Finding a crystal with a chosen band gap among crystals of space group Cm

Which of 10 crystals of space group Cm has a band gap of 0.365 eV, within 0.090 eV? To find out, I calculated the band gap for one candidate at a time. I used HSE06 in VASP 6.6.1. The structures used here come from an earlier relaxation with PBE. The following table gives the mean atomic mass of each candidate, which is already known.

\begin{tabular}{lr}
\hline
candidate & mean atomic mass (u) \\
\hline
Y2ScNbO7 & 38.88 \\
GeSnS2 & 63.86 \\
Al3Ga2Sb3As2 & 73.55 \\
LuScTa2Se8 & 101.13 \\
Mg2TeS & 52.07 \\
Na2Bi2TeS3 & 85.97 \\
Sr2Pb2Bi2AsCl3 & 118.89 \\
GeSnSb2Te5 & 119.21 \\
In4AsP3 & 78.39 \\
ScIn5N6 & 58.59 \\
\hline
\end{tabular}

Earlier results for crystals of space group Cm show a trend. Those with a higher mean atomic mass mostly have a smaller band gap. We use this to guide the choice.

I started with LuScTa2Se8. The calculation gives 1.216 eV. The last result is above the target. So I looked for a higher mean atomic mass. Sr2Pb2Bi2AsCl3 has a mean atomic mass of 118.89 u and gives 0.376 eV. This crystal meets the target. No further candidates need to be checked.